Finding the share of Cu replaced by Ag that gives CdCu2 (P6_3/mmc) a chosen lattice parameter c

This section looks for the share of Cu replaced by Ag that gives CdCu2 (P6_3/mmc) a lattice parameter c of 8.22 Å, allowing a tolerance of 0.03 Å. The calculations were carried out with PBE in GPAW. The calculations were limited to the settings 0, 12.5, 50, 87.5 and 100 %. Any answer therefore refers to one of these values rather than to a point in between.

At 87.5 %, the first calculation gives 8.48 Å.

This is too high. One result is not enough to tell which way to move, so a second run was done at 50 %, and it gives 8.22 Å.

This is within the tolerance, so the search ended here.